**Locating the wanted mean nearest-neighbour distance among crystals that contain indium**

Among 15 crystals that contain indium, the workflow seeks one with a mean nearest-neighbour distance within 0.0100 Å of 2.6311 Å, calculating the mean nearest-neighbour distance with GFN1-xTB in tblite for one candidate at a time. The mean atomic mass of each candidate is already known:

```
candidate     structure  mean atomic mass (u)
Ga2InBP4           P3m1                  48.6
Al4In3As3P4         R3m                  57.2
Ga3InO6              R3                  42.0
InP             WC type                  72.9
In4As3P           P-4m2                  89.4
In4AsP3              Cm                  78.4
Al2Ga3InAs5P         Cm                  65.3
Al2In2AsP3         Fmm2                  56.4
In4SbAsP2         I-42m                  89.7
In4SbAs2P         P-42m                  95.2
AlGa6InAs6P2         Cm                  67.0
AlGaInP3           Imm2                  50.7
Al2GaIn3As6        P3m1                  76.5
In4BiAsP2            P1                 100.6
Al2GaInP4           R3m                  45.3
```

Earlier results for crystals that contain indium indicate that those with a higher mean atomic mass mostly have a larger mean nearest-neighbour distance, and the search uses this.

Run 1: Al2GaIn3As6, giving 2.4968 Å.

Too low. A candidate with a higher mean atomic mass is next, In4As3P (89.4 u), which gives 2.6132 Å.

From a straight line through the last two runs, the target lies near a mean atomic mass of 91.4 u. In4SbAsP2 (89.7 u) is nearest among the rest and gives 2.6214 Å.

The crystal therefore meets the target 2.6311 Å, which completes the search.